This search goes through 16 crystals that contain platinum to find a mean nearest-neighbour distance of 2.4292 Å, within 0.0200 Å. We calculate the mean nearest-neighbour distance with PET-OMat-S in UPET for one crystal at a time.

We start from the mean atomic mass of each candidate, which the table gives:

```json
[
  {"candidate": "Fe2CoPt (Pmm2)", "mean atomic mass (u)": 91.43},
  {"candidate": "Al2Ni5Pt (R-3m)", "mean atomic mass (u)": 67.81},
  {"candidate": "HgPt (P4/mmm)", "mean atomic mass (u)": 197.84},
  {"candidate": "Zr4ZnPt (C2/m)", "mean atomic mass (u)": 104.23},
  {"candidate": "In2Cd3Pt3 (Pmm2)", "mean atomic mass (u)": 144.01},
  {"candidate": "Cd4Pt3 (C2/m)", "mean atomic mass (u)": 147.84},
  {"candidate": "PtS (zinc blende)", "mean atomic mass (u)": 113.57},
  {"candidate": "Al2CoPtRu2 (P4mm)", "mean atomic mass (u)": 85.02},
  {"candidate": "PdPt2 (Immm)", "mean atomic mass (u)": 165.53},
  {"candidate": "ZnPtF6 (R-3)", "mean atomic mass (u)": 46.81},
  {"candidate": "Mn3Pt (P6_3/mmc)", "mean atomic mass (u)": 89.97},
  {"candidate": "NiPd3Pt2Si3 (Amm2)", "mean atomic mass (u)": 94.71},
  {"candidate": "FePdPt2 (P4/mmm)", "mean atomic mass (u)": 138.11},
  {"candidate": "KLaPt2Sb2 (Pmm2)", "mean atomic mass (u)": 135.28},
  {"candidate": "CoPt2RuSi4 (Pm)", "mean atomic mass (u)": 82.81},
  {"candidate": "Al3Pt5 (Pbam)", "mean atomic mass (u)": 132.04}
]
```

The choice follows a trend from earlier results for crystals that contain platinum: those with a higher mean atomic mass mostly have a larger mean nearest-neighbour distance.

The first candidate, Mn3Pt, gives 2.4748 Å. A lower mean atomic mass should bring the value down, so we try Al2CoPtRu2 (85.02 u) and find 2.5514 Å. Against the rule of thumb, Al2CoPtRu2 takes us further from the target. The mean atomic mass does not decide the outcome alone. A lower mean atomic mass should bring the value down, so we try Al2Ni5Pt (67.81 u) and find 2.4346 Å. So the search ends here, with the crystal it looks for.